Which of 9 crystals with the cubic perovskite structure has an electronic permittivity of 5.1, within 0.1? We answer this by calculating the electronic permittivity with r2SCAN+D3(BJ) in the unnamed plane-wave code, one candidate after the other.

For each candidate, the band gap is already available from earlier calculations. The values are as follows.

```json
[
  {"candidate": "KZnF3", "band gap (eV)": 4.7},
  {"candidate": "RbTaO3", "band gap (eV)": 2.5},
  {"candidate": "MgTiO3", "band gap (eV)": 2.5},
  {"candidate": "SrSiO3", "band gap (eV)": 3.9},
  {"candidate": "TaAgO3", "band gap (eV)": 2.4},
  {"candidate": "KTaO3", "band gap (eV)": 2.6},
  {"candidate": "KMgF3", "band gap (eV)": 8.4},
  {"candidate": "LiTaO3", "band gap (eV)": 2.9},
  {"candidate": "SrTiO3", "band gap (eV)": 2.3}
]
```

In earlier results for crystals with the cubic perovskite structure, the electronic permittivity has mostly been lower where the band gap is larger, so the band gap serves as a guide for picking candidates.

The first candidate is KTaO3, and its electronic permittivity comes out as 4.9. The result is below the target. We move to a crystal with a smaller band gap, SrTiO3 at 2.3 eV, and obtain 5.6. That is too high, so the next candidate has a larger band gap: RbTaO3, with 2.5 eV. It gives 5.1. This crystal therefore meets the target of 5.1, and the search is complete after three runs.